Locating the strain along [001] under uniaxial stress that yields the required band gap in AlInP2 (P-4m2)

To find the strain along [001] under uniaxial stress giving AlInP2 (P-4m2) a band gap of 2.264 eV (tolerance 0.006 eV), a series of HSE06 calculations was carried out in PySCF 2.15.1. The crystal structures were relaxed beforehand with PBEsol. Results can only be obtained for -1, 0, +1 and +2 %.

The search begins at 0 %, which gives 2.311 eV. This is too high, and a single run does not show which way to move, so a second run is made at −1 %. It gives 2.354 eV. A straight line through the last two runs reaches the target at about +1.1 %. The nearest available setting is +1 %, which gives 2.268 eV. The result is within the tolerance, and no further runs are needed.